### Which of the sulfur-doped crystals has the wanted substitution energy

Calculations with MACE-MPA-0 in MACE 0.3.16 are used to find which of 11 sulfur-doped crystals reaches a substitution energy of 1.492 eV, within 0.200 eV. We go through the candidates one by one.

Before we begin, it helps to see what is known. Earlier calculations give the following changes in volume per atom for the candidates.

| candidate | crystal structure | defect | change in volume (%) |
|---|---|---|---|
| Si3Bi2O9 | P6_3/m | S-doped, cell of 28 atoms | 3.888 |
| La2SeO2 | P-3m1 | S-doped, cell of 30 atoms | -0.747 |
| BaAl5O9 | P6_3/mmc | S-doped, cell of 30 atoms | 3.991 |
| B6PN5 | Cm | S-doped, cell of 36 atoms | 3.746 |
| Cu2ZnSnSe4 | I-42m | S-doped, cell of 32 atoms | -0.981 |
| YSc3B8 | P6/mmm | S-doped, cell of 24 atoms | 3.473 |
| Mg2PCl | R3m | S-doped, cell of 28 atoms | -0.281 |
| NaSnP | Cmc2_1 | S-doped, +1% biaxial strain in the (10-10) plane, cell of 24 atoms | -0.183 |
| Mg3Br4F2 | I4/mmm | S-doped, cell of 36 atoms | -0.348 |
| Si3Ge3N8 | P-6 | S-doped, cell of 28 atoms | 3.225 |
| LaCl3 | P6_3/m | S-doped, cell of 24 atoms | -0.146 |

A trend from earlier results guides the choice. Among sulfur-doped crystals, those whose change in volume per atom is larger mostly have a substitution energy that is higher.

We begin with S-doped B6PN5. Its substitution energy comes out as 3.239 eV. Too high. To bring the value down, we move to a smaller change in volume per atom. The next candidate is S-doped LaCl3 with -0.146 %, and it gives 2.137 eV. The value is above the target. We therefore choose S-doped Cu2ZnSnSe4, which has a smaller change in volume per atom of -0.981 %, and obtain -0.097 eV. A straight line through the last two results puts the target at a change in volume per atom of about -0.387 %. Of the crystals left, S-doped Mg3Br4F2 comes nearest, with -0.348 %. It gives 1.584 eV. This is within the tolerance of the target, so this crystal is the one we were looking for.